From a set of 12 single layers that contain bromine, a crystal with an ionisation energy of 5.955 eV, allowing a deviation of 0.090 eV, is to be found. Each candidate is calculated individually in VASP 6.6.1 at the PBE+D3(BJ) level. Earlier calculations provide the mean nearest-neighbour distance for each candidate. These values are collected below.

```
candidate    mean nearest-neighbour distance (Å)
Zn2AsBr                                    2.448
GdYBr6                                     2.804
NiBr2                                      2.533
Cd3HgBr3Cl5                                2.700
NbInP2Br2                                  2.533
CdBr2                                      2.803
HfBrN                                      2.328
CuTeBr                                     2.507
AuBr                                       2.498
ZnCdBr4                                    2.672
LiCuBr2                                    2.488
MgBr2                                      2.675
```

For single layers that contain bromine, it is known from earlier results that a larger mean nearest-neighbour distance is mostly accompanied by a higher ionisation energy. This trend is used to select the next candidate.

For CuTeBr, the first candidate, the calculated ionisation energy is 5.029 eV. A larger mean nearest-neighbour distance is sought in the next candidate because the last result lies below the target. This leads to ZnCdBr4, with 2.672 Å, which gives 7.066 eV. This result is above the target, so a crystal with a smaller mean nearest-neighbour distance is taken next: NiBr2, whose mean nearest-neighbour distance is 2.533 Å. It gives 5.918 eV. With this result inside the tolerance, the crystal is identified as the one sought, after three runs.